**Identifying a crystal with a prescribed maximum zone-centre phonon frequency without LO shift among crystals that contain scandium**

To find a crystal among 12 crystals that contain scandium whose maximum zone-centre phonon frequency without LO shift equals 158.17 cm⁻¹ within 20.00 cm⁻¹, we calculated the maximum zone-centre phonon frequency without LO shift candidate by candidate using PET-MAD-S 1.6 in UPET. The candidates and their volume per atom, taken from earlier calculations, are summarised in the following table.

```
candidate   structure  volume per atom (Å³)
Sc2CS             R3m                 20.03
Sc3TiN4         Pm-3m                 10.79
ScBS3            R-3c                 19.29
YSc2Ga2N5        R-3m                 11.14
ScAlAs2         P-4m2                 25.65
Ba6LiSc         P-6m2                 50.39
YScN2          P4/mmm                 13.15
Sc3Ga2InN6         C2                 10.90
ScAl3B2N6          Cm                 10.21
Y2ScZn8In        Pmm2                 18.53
MgScSe2I        I-4m2                 29.57
Sc2AlGa3N6       P3m1                  9.81
```

Among crystals that contain scandium, earlier results indicate that a larger volume per atom is mostly accompanied by a lower maximum zone-centre phonon frequency without LO shift. This relation was used to select the next candidate. The search started with ScAl3B2N6, whose maximum zone-centre phonon frequency without LO shift comes out as 1287.48 cm⁻¹. The value exceeds the target, and we therefore selected Ba6LiSc, whose volume per atom of 50.39 Å³ is larger. Its calculation gives 169.80 cm⁻¹. Its value matches the target of 158.17 cm⁻¹ within the tolerance, so this is the crystal that was sought.